Task: among 10 crystals that contain phosphorus, find one with a minimum direct gap of 5.37 eV, within 0.20 eV. Method: PBE+D3. Program: CP2K 2026.2. One candidate per run. The structures used here come from a relaxation with PBE. That step came first.

Each candidate's mean atomic mass is already available:

```
candidate    structure  mean atomic mass (u)
AlPO4             P2_1                  20.3
Li2ZnCdP2          R3m                  42.3
AlBP2             P3m1                  24.9
K3P           P6_3/mmc                  37.1
Mg2PBr             R3m                  39.9
Al2GaP3             Cm                  36.1
BaZnPF          P4/nmm                  63.2
LiZnP2HO7          P-1                  20.6
Al3Ga2As2P3        R3m                  46.3
Ga2AsP            C2/m                  61.3
```

Earlier data on crystals that contain phosphorus: mean atomic mass and minimum direct gap mostly move in opposite directions. So a higher mean atomic mass points to a smaller minimum direct gap. This guides the selection. LiZnP2HO7 is calculated first. The minimum direct gap is 4.56 eV. Too low. So the next candidate has a lower mean atomic mass. This is AlPO4, at 20.3 u. Result: 5.42 eV. It meets the target of 5.37 eV within the tolerance. The search stops after two runs.